We screen 13 crystals that contain tin for a band gap of 2.36 eV, with a tolerance of 0.10 eV. Each calculation uses mBJ in VASP and treats a single candidate. The geometries come from an earlier relaxation with PBEsol.

Each candidate is listed with its known mean atomic mass.

```json
[
  {"candidate": "Zr4Zn3SnO12 (Im-3)", "mean atomic mass (u)": 43.6},
  {"candidate": "OsSnSe (Pmn2_1)", "mean atomic mass (u)": 129.3},
  {"candidate": "Cd2SnO4 (Pbam)", "mean atomic mass (u)": 58.2},
  {"candidate": "K2SnSe3 (P-1)", "mean atomic mass (u)": 72.3},
  {"candidate": "Mg2HfSnO6 (P4/mmm)", "mean atomic mass (u)": 44.2},
  {"candidate": "SnPb2Se3 (I4/mmm)", "mean atomic mass (u)": 128.3},
  {"candidate": "CaCu2SnSe4 (I-42m)", "mean atomic mass (u)": 75.2},
  {"candidate": "Si15Sn (Amm2)", "mean atomic mass (u)": 33.7},
  {"candidate": "Ge4SnTe5 (Cm)", "mean atomic mass (u)": 104.7},
  {"candidate": "ZnSnS2 (Pm)", "mean atomic mass (u)": 62.1},
  {"candidate": "KSn2BiO6 (P4/mmm)", "mean atomic mass (u)": 58.1},
  {"candidate": "BaSrZrSnO6 (P4/mmm)", "mean atomic mass (u)": 53.1},
  {"candidate": "Mg2Zn2SiSnO8 (Imm2)", "mean atomic mass (u)": 32.4}
]
```

Earlier results for crystals that contain tin show that a higher mean atomic mass mostly goes with a smaller band gap. This trend guides the choice of candidates.

The search begins with CaCu2SnSe4. Its band gap is 0.93 eV. The value lies below the target, so we move to a lower mean atomic mass. Zr4Zn3SnO12 has 43.6 u and gives 3.87 eV. The last two results define a straight line. It meets the target at a mean atomic mass of roughly 59.8 u. We take Cd2SnO4 (58.2 u), the nearest candidate left, and obtain 2.34 eV. Cd2SnO4 meets the target with 2.34 eV. The search took three runs.